**Which biaxial strain in the (11-20) plane gives Mn4SiGe3 (R3) the mean nearest-neighbour distance we want?**

The task is to find the biaxial strain in the (11-20) plane at which Mn4SiGe3 (R3) has a mean nearest-neighbour distance of 2.378 Å, within 0.002 Å. I use PBE in the unnamed code for the calculations. Keep in mind that the calculations cover just -1.5, 0, +1.5 and +3 %. Values in between were not computed.

My first run, at +1.5 %, gives 2.405 Å. The current result is too high. I use the fact that stretching a crystal usually moves its atoms apart to choose the side, and run 0 %. The result is 2.393 Å. The linear estimate from the last two runs is about −1.9 %. I use −1.5 %, the nearest available setting, which gives 2.379 Å. The result lies within the tolerance, so I am done after three runs.